### Which pressure brings HfO2 (P4_2/nmc) to the desired band gap

I looked for the pressure at which HfO2 (P4_2/nmc) has a band gap of 7.862 eV, allowing 0.005 eV either way, using GLLB-SC in GPAW 26.7.0. For the structures themselves, I relied on an earlier relaxation with r2SCAN. The calculations can only be carried out at 0, 2.5, 5 and 7.5 GPa, so the answer is limited to these settings.

The first run, at 7.5 GPa, gave 7.781 eV. 5 GPa was tried next, because the first run, made at the end of the range of settings, gave a value that was too low and left candidates on one side only. It gave 7.819 eV.

On a straight line through the two latest runs, the target falls at about 2.2 GPa. The run at 2.5 GPa, the closest available, gave 7.862 eV. As this is within the tolerance, no further runs were needed. The search took three runs in total.